## Finding the share of Ta replaced by Nb at which TaC (rock salt) reaches a target entropy at 298 K

The aim is to find the share of Ta replaced by Nb at which TaC (rock salt) has an entropy at 298 K of 23.29 J/(K·mol of atoms), to within 0.20 J/(K·mol of atoms). The runs use PET-OMAD-S in UPET. Calculations can be done at 0, 25, 50, 75 and 100 % and at no other setting.

A first run at 100 % comes out at 20.22 J/(K·mol of atoms). Too low on the first run, at the edge of the range. Only one direction is left to search. With 75 %, the result is 20.94 J/(K·mol of atoms).

The direction is right but the step was too short. Going further, to 50 %, gives 21.73 J/(K·mol of atoms). Drawing a straight line through the last two results gives roughly 1 %. The nearest setting we can use is 0 %, and it gives 23.24 J/(K·mol of atoms). That is within the tolerance, so the search stops here.